### Ga6In2As5N3 (Pm): finding the share of Ga replaced by Al that gives the wanted volume per atom

Question: at which share of Ga replaced by Al does the volume per atom of Ga6In2As5N3 (Pm) reach 18.78 Å³, within 0.03 Å³? Calculations with PBEsol in the unnamed plane-wave code are used to find out. The available settings are 0, 33.3, 66.7, 83.3 and 100 %, and no others can be run.

The first setting tried is 33.3 %, which gives 18.70 Å³.

The value is below the target. To learn the direction, 66.7 % is tried next and gives 18.52 Å³.

The result moved the wrong way. At 0 %, on the other side, it is 18.78 Å³.

This meets the target of 18.78 Å³. Search ends.